This search looked for a crystal among 14 crystals of space group Pm-3m that contain sulfur whose bulk modulus came to 82.0 GPa within 2.0 GPa, calculating each candidate in turn with PET-MAD-S 1.6 in UPET. Earlier calculations had already given the volume per atom of every candidate. These values were as follows.

```
candidate	volume per atom (Å³)
In4Se3S	24.58
Ca4S3O	21.25
SnPb3SeS3	27.03
Sr3CaS4	26.62
Ge4TeS3	21.88
S	17.06
Lu4Se3S	21.48
Ge4Te3S	25.14
BaSr3S4	29.14
Na3SI	29.51
Y4PS3	21.52
Ca4SO3	16.51
CdPb3S4	25.31
In4SeS3	23.16
```

The choice of candidates followed earlier results for crystals of space group Pm-3m that contain sulfur, in which a larger volume per atom mostly came with a lower bulk modulus.

1. Ge4Te3S was calculated first and gave 54.9 GPa.
2. A result that low called for a smaller volume per atom. The next candidate, Ca4S3O, with a volume per atom of 21.25 Å³, gave 65.6 GPa.
3. The result fell short of the target, and S, whose volume per atom was 17.06 Å³, was chosen for its smaller volume per atom. It gave 81.1 GPa.

This was the crystal that had been looked for, and the search ended.